## Search over biaxial strain in the (0001) plane for a given density of VMoSe2S2 (P-6m2)

This section determines, by PBE+D3(BJ) calculations in VASP 6.6.1, the biaxial strain in the (0001) plane that brings the density of VMoSe2S2 (P-6m2) to 5.388 g/cm³ with a tolerance of 0.020 g/cm³. Calculations can be run only at the following settings: -1.2, 0, +1.2 and +2.4 %.

Run one is made at +1.2 % and gives 5.506 g/cm³. It is known that stretching a crystal usually lowers its density. With the present value too high, the search therefore moves to +2.4 %, which returns 5.401 g/cm³. This falls within tolerance, so the search is complete after two runs.